Here is our question. Which of 10 crystals of space group Amm2 has a band gap of 1.856 eV, within 0.100 eV? We calculate the band gap for one candidate at a time, using r2SCAN in GPAW 26.7.0.

Before we start, let us look at what is known. Earlier calculations provide the formation energy of each candidate. The table lists them.

```
candidate	formation energy (eV/atom)
TaW2MoN4	-0.53
Cu5IrWMo	0.25
CsK3Ti2Ag4Te8	-0.84
NbAlPb2O6	-2.34
CsNbO3	-2.65
Mg3CdSeS3	-1.41
TaVWN3	-0.94
TaNb5N6	-1.34
Si7C	0.21
Zr3HfS8	-1.60
```

Earlier results for crystals of space group Amm2 show a trend. Those with a higher formation energy mostly have a smaller band gap. We use this to guide our choice.

The search starts at CsNbO3. There the band gap is 4.268 eV.

The result is above what we want. We turn to CsK3Ti2Ag4Te8, which has a higher formation energy of −0.84 eV/atom. Its calculation gives 1.069 eV.

A straight line through the last two results puts the target at a formation energy of about −1.29 eV/atom. Of the remaining candidates, TaNb5N6 comes nearest (−1.34 eV/atom), and it gives 0.000 eV.

This step did not help. The result for TaNb5N6 went the wrong way. The formation energy is only a rough guide. So we keep searching. To raise the value, a candidate with a lower formation energy is taken: NbAlPb2O6, at −2.34 eV/atom. The result is 1.847 eV.

This crystal fits. The search is over.